**Search over biaxial strain in the (0001) plane for a target volume per atom in MgZnO2 (R3m)**

For MgZnO2 (R3m), the biaxial strain in the (0001) plane was sought at which the volume per atom equalled 11.723 Å³ to within 0.030 Å³. All runs used PBEsol in VASP. The calculations could be set up at -2, -1, 0, +1 and +2 % and at no other settings.

A first calculation at 0 % returned 11.858 Å³. Because stretching a crystal usually gives it more volume, and because the value so far was too high, the search continued with −1 %. This run gave 11.710 Å³. This was within the tolerance, and the search ended after two runs. Interpolation between the runs placed the exact value of 11.723 Å³ at about −0.91 %.